Out of 13 crystals that contain yttrium, which one has a band gap of 6.857 eV within 0.100 eV? Candidates are calculated one at a time with PBEsol in VASP to answer this. The candidates and their formation energies, as obtained in earlier calculations, are as follows:

```
candidate  structure  formation energy (eV/atom)
YCo2Ge2       I4/mmm                     -0.6855
YGe3H3O6         R3m                     -1.4646
YAl5N6          P2/m                     -1.3127
GdYGe2          Amm2                     -0.9477
LaYCO            R3m                     -1.6164
YSc4In2N7         Cm                     -1.3822
YGaIn4N6          P3                     -0.3806
LuYF6           P2/m                     -4.1466
CaY2Te3Se         Pm                     -1.5809
Lu2YAlO6        I4/m                     -3.2040
Lu2YBiO6      P4/mmm                     -2.5419
YFeNiSi2       I-4m2                     -0.8408
GdYSb2          R-3m                     -1.1951
```

In earlier results for crystals that contain yttrium, those with a higher formation energy have mostly had a smaller band gap, and this guides the choice here.

1. For the first candidate, Lu2YAlO6, the calculated band gap is 2.904 eV.
2. That is too low, so the next candidate should have a formation energy that is lower: LuYF6, with -4.1466 eV/atom. It gives 6.820 eV.

This crystal fits the requirement, so no further candidates need to be checked.